Which of 9 crystals that contain lithium has a maximum zone-centre phonon frequency without LO shift of 370 cm⁻¹, within 10 cm⁻¹? Each candidate is calculated in turn. The calculations use PBEsol in GPAW. The table below shows the mean nearest-neighbour distance for each candidate. These values come from earlier calculations.

```
candidate   structure  mean nearest-neighbour distance (Å)
LiZn2          P6/mmm                                 2.55
LiAlS2           P3m1                                 2.23
LiBeSb         P4/nmm                                 2.63
Li2PdH4        I4/mmm                                 1.80
LiAl3      Cu3Au type                                 2.84
LiLa        CsCl type                                 3.31
LiIn2Rh       Heusler                                 2.78
LiTiFePt        F-43m                                 2.56
LiGaSeS        Pmn2_1                                 2.35
```

Earlier results for crystals that contain lithium show a trend. Those with a larger mean nearest-neighbour distance mostly have a lower maximum zone-centre phonon frequency without LO shift. This guides the choice. The rule applies only to crystals that contain lithium.

1. A first calculation for LiLa gives 311 cm⁻¹.
2. The result is below the target. So a crystal with a smaller mean nearest-neighbour distance comes next: LiAl3, at 2.84 Å. It yields 372 cm⁻¹.

That is the crystal looked for. No further candidates are needed.